Here the question was which of 12 films that contain oxygen reaches an electron affinity of 4.839 eV, to within 0.100 eV. The candidates were done one after another with PBE in CP2K 2026.2. Here is the band gap of each candidate, taken from earlier calculations:

```
candidate,crystal structure,film,band gap (eV)
Ga2Ag2S3O(110),–,"8 Å, O at the surface",1.09
SnO2(0001),P3_121,8.5 Å,1.73
NbCrO4(110),I4_1md,4.7 Å,0.93
ZnO(110),–,"10 Å, Zn at the surface",1.15
SrTiO3(100),I4/mcm,5.5 Å,3.03
GeO2(001),rutile,8.7 Å,0.34
Si2N2O(010),Cmc2_1,5.5 Å,3.03
VInO4(010),P2/c,5.7 Å,1.94
MgSiO3(001),C2/m,11.1 Å,2.43
AlInO3(11-20),R3m,6.6 Å,1.51
SrMoGeO6(11-20),P312,5.2 Å,2.44
Sr2HfO4(010),Pbam,10.3 Å,2.95
```

A helpful pattern from earlier work on films that contain oxygen is that those with a larger band gap mostly have a smaller electron affinity. We can use that to decide which candidate to try. Starting with NbCrO4(110), the calculated electron affinity is 5.077 eV. This is more than the target, which points toward a larger band gap. ZnO(110), with 1.15 eV, gives 4.899 eV. This crystal is the answer, since its result is within the tolerance of the target.